### Screening of crystals that contain scandium for maximum zone-centre phonon frequency without LO shift

The search seeks, among 10 crystals that contain scandium, one with a maximum zone-centre phonon frequency without LO shift of 743.1 cm⁻¹ to within 30.0 cm⁻¹, calculating each candidate in turn with PBEsol in the unnamed code. Earlier calculations give the following volumes per atom for the candidates.

```
candidate            volume per atom (Å³)
LuScSi2O7 (C2)                       11.9
ScAl2B2N5 (R3m)                       9.3
Sc3GaN4 (R-3m)                       10.7
ScAlSb2O6 (R3m)                      12.8
Sc3Al3Ga2Ru (P-62m)                  17.3
Sc2N (I4_1/amd)                      15.5
ScIrSb (P-62m)                       18.6
ScBAsP (R3m)                         18.5
CuScO2 (P6_3/mmc)                    12.5
Sc2GaIn2N5 (R3m)                     11.4
```

Earlier results for crystals that contain scandium show that those with a larger volume per atom mostly have a lower maximum zone-centre phonon frequency without LO shift, which guides the choice of candidates.

Calculation begins with LuScSi2O7, whose maximum zone-centre phonon frequency without LO shift is 1078.9 cm⁻¹.

Too high, so the search turns to a larger volume per atom, choosing Sc2N (15.5 Å³), which gives 481.2 cm⁻¹.

A straight line through the last two results puts the target at a volume per atom of about 13.9 Å³. Of those left, ScAlSb2O6 comes nearest (12.8 Å³) and gives 744.9 cm⁻¹.

The search ends here, as this crystal fulfils the requirement.